The question here is which of 10 films that contain bismuth has an electron affinity of 2.675 eV, within 0.070 eV. The electron affinity is calculated one candidate at a time with PBEsol in GPAW. For each candidate, the mean nearest-neighbour distance is already known from previous calculations. The values are:

| candidate | crystal structure | film | mean nearest-neighbour distance (Å) |
|---|---|---|---|
| BaNaBi(10-10) | P-62m | 7.4 Å | 3.29 |
| TlBiS2(11-20) | R-3m | 4.1 Å | 2.66 |
| GaBi(110) | – | 9 Å, Bi at the surface | 2.73 |
| AgBiS2(11-20) | R-3m | 8.0 Å | 2.47 |
| AlGaBi2(11-20) | P3m1 | 6.7 Å | 2.73 |
| KBiS2(11-20) | R-3m | 10.2 Å | 2.80 |
| NaBiTe2(11-20) | R3m | 5.2 Å | 2.88 |
| NbVBi2O8(100) | I-4m2 | 3.7 Å | 1.85 |
| Na3Bi(0001) | P6_3/mmc | 9.6 Å | 3.14 |
| BiVO4(001) | I4_1/a | 11.6 Å | 1.82 |

For films that contain bismuth, previous results indicate that the electron affinity is mostly smaller where the mean nearest-neighbour distance is larger. This trend is used to choose candidates.

The search begins with BaNaBi(10-10). Its calculated electron affinity is 2.586 eV. This is too low, so a crystal with a smaller mean nearest-neighbour distance is next: Na3Bi(0001), whose mean nearest-neighbour distance is 3.14 Å. It gives 2.703 eV. This crystal therefore meets the requirement, which completes the search.